# Screening of crystals of space group Amm2 that contain arsenic by estimated Vickers hardness

Calculations with PET-OMat-S in UPET were performed for one candidate at a time, in order to identify among 9 crystals of space group Amm2 that contain arsenic one whose estimated Vickers hardness is 3.9 GPa, within 0.1 GPa. Values of the formation energy, obtained in earlier calculations, are available for all candidates and are listed below.

<table>
<tr><th>candidate</th><th>formation energy (eV/atom)</th></tr>
<tr><td>Al8As5P3</td><td>−0.53</td></tr>
<tr><td>B8SbAsP6</td><td>−0.22</td></tr>
<tr><td>Ga3InSb3As</td><td>−0.16</td></tr>
<tr><td>Al4SbAs2P</td><td>−0.39</td></tr>
<tr><td>In8As5P3</td><td>−0.23</td></tr>
<tr><td>In4SbAs3</td><td>−0.19</td></tr>
<tr><td>Al4SbAs3</td><td>−0.37</td></tr>
<tr><td>Al3GaSb3As</td><td>−0.19</td></tr>
<tr><td>Ga4SbAs3</td><td>−0.26</td></tr>
</table>

For crystals of space group Amm2 that contain arsenic, earlier results indicate that the estimated Vickers hardness is mostly lower where the formation energy is higher. This was taken into account when the candidates were chosen.

For Al3GaSb3As, the first candidate, the calculation gave 4.5 GPa. As the value exceeded the target, Ga3InSb3As, whose formation energy is higher at −0.16 eV/atom, was calculated next and gave 3.9 GPa. With this, the sought crystal was found after two runs in total.